## Search over strain along [111] under uniaxial stress for the band gap of ZnGa2O4 (spinel)

ZnGa2O4 (spinel): the strain along [111] under uniaxial stress that gives a band gap of 4.013 eV within 0.010 eV is sought. Each run uses HSE06@PBE in GPAW 26.7.0. Structures were relaxed beforehand with PBEsol. Runs are possible only at 0, +1.2, +2.4 and +3.6 %.

First run at 0 % gives 4.299 eV.

Too high on the first run, which already used an extreme setting. The search can only continue on the opposite side. +2.4 % gives 4.117 eV.

A straight line through the last two runs reaches the target near +3.8 %. Nearest available setting +3.6 % gives 4.013 eV.

That meets the target of 4.013 eV within tolerance. Search closed after three runs.